Among 9 point defects in crystals that contain vanadium, the search is for a crystal with a substitution energy of 5.6 eV, allowing 0.2 eV. Each candidate's substitution energy is computed in turn with r2SCAN+rVV10 in the unnamed plane-wave code.

The following table gives the change in volume per atom for every candidate, taken from earlier calculations.

| candidate | crystal structure | defect | change in volume (%) |
|---|---|---|---|
| Sr3V2O8 | R-3m | Ta-doped, cell of 26 atoms | 3.0 |
| LaVO4 | P2_1/c | Nb-doped, cell of 24 atoms | 1.7 |
| V2Se | P4/nmm | Br-doped, cell of 24 atoms | 1.0 |
| MgVO3 | Cmcm | Bi-doped, cell of 40 atoms | −1.1 |
| CaV2O5 | Pmmn | S-doped, cell of 32 atoms | 3.6 |
| VB2 | P6/mmm | Ti-doped, cell of 24 atoms | 1.2 |
| V2H | C2/m | Bi-doped, cell of 36 atoms | 4.6 |
| BiVO4 | I4_1/a | Hf-doped, cell of 24 atoms | −4.9 |
| VO2 | P4_2/mnm | Pb-doped, cell of 24 atoms | 5.3 |

In point defects in crystals that contain vanadium, as earlier calculations show, a larger change in volume per atom mostly coincides with a higher substitution energy. The search takes this tendency as its guide. The search starts with S-doped CaV2O5, which gives 3.2 eV. With the value below the target, Pb-doped VO2 is chosen for its larger change in volume per atom of 5.3 %. Its result is 5.6 eV. This is the crystal the search was meant to find, and it took two runs to reach it.